Finding a crystal with a given volume per atom among crystals of space group Cmcm

The aim is to find a crystal among 11 crystals of space group Cmcm whose volume per atom is 13.0 Å³, accurate to 0.6 Å³. Candidates are run one at a time with r2SCAN+D3(BJ) in the unnamed code.

The table below gives the mean atomic mass of each candidate, which is already known.

```
candidate  mean atomic mass (u)
ZrTe5                       122
BaSr2O3                      60
CuC2N3                       22
LiC2N3                       12
BaZnSO                       63
TiS5                         35
TaSe5                        96
Ta2PdSe5                    108
MgGeO3                       29
AuC2N3                       44
AgC2N3                       29
```

Among crystals of space group Cmcm, a higher mean atomic mass has mostly gone with a larger volume per atom in earlier results. We use this to choose the next candidate. The search begins with AuC2N3, giving 13.7 Å³. This is above the target, so we move to a crystal with a lower mean atomic mass, namely TiS5 (35 u), which gives 20.1 Å³. The result for TiS5 has moved away from the target, against the rule of thumb, so the mean atomic mass is clearly not all that counts. The search continues. Since the value is too high, a crystal with a lower mean atomic mass comes next. That is CuC2N3, at 22 u, and it yields 12.8 Å³. That makes this the crystal we were after, and the search is complete.